Finding the strain along [001] under uniaxial stress at which AlBPN (Cm) reaches a target volume per atom

We look for the strain along [001] under uniaxial stress that brings the volume per atom of AlBPN (Cm) to 12.34 Å³ (tolerance 0.01 Å³), calculating with revPBE in SIESTA. The choice is limited to -0.5, 0, +0.5 and +1 %. Settings in between can't be run.

The search begins at 0 %, with a result of 12.28 Å³. So far the result is too low. We know that stretching a crystal usually gives it more volume. That points to +0.5 %, which gives 12.31 Å³. The last two runs, joined by a straight line, point to about +1.00 %. So the next run is at +1 %, the nearest setting available, and it gives 12.34 Å³. That matches 12.34 Å³ within the tolerance, so no more runs are needed.